Matching a required formation energy within crystals that contain magnesium

This section searches 8 crystals that contain magnesium for a formation energy of -2.08 eV/atom, with a tolerance of 0.06 eV/atom. Each candidate is calculated in turn with r2SCAN using the unnamed plane-wave code.

The mean nearest-neighbour distance of the candidates, as obtained in earlier calculations, is summarised in the following table.

| candidate | mean nearest-neighbour distance (Å) |
|---|---|
| Mg2SiGeSn2O10 (Cm) | 1.889 |
| LiMg4B3N6 (Im-3m) | 1.663 |
| Mg2InTl (F-43m) | 3.183 |
| MgGe2O5 (Cmcm) | 1.857 |
| MgZn2O3 (Pmm2) | 1.967 |
| Mg4TeSe2S (P3m1) | 2.559 |
| MgPt2W (P4/mmm) | 2.769 |
| Mg2AsN3 (Cmc2_1) | 1.875 |

For crystals that contain magnesium, earlier results indicate that the mean nearest-neighbour distance and the formation energy mostly rise together: a larger mean nearest-neighbour distance tends to accompany a higher formation energy. The choice of candidates follows this.

For Mg4TeSe2S, the first candidate, the calculation gives -1.39 eV/atom.

Too high a value calls for a smaller mean nearest-neighbour distance, so MgZn2O3 (1.967 Å) follows. It gives -2.03 eV/atom.

With this result the search for a crystal matching -2.08 eV/atom is complete.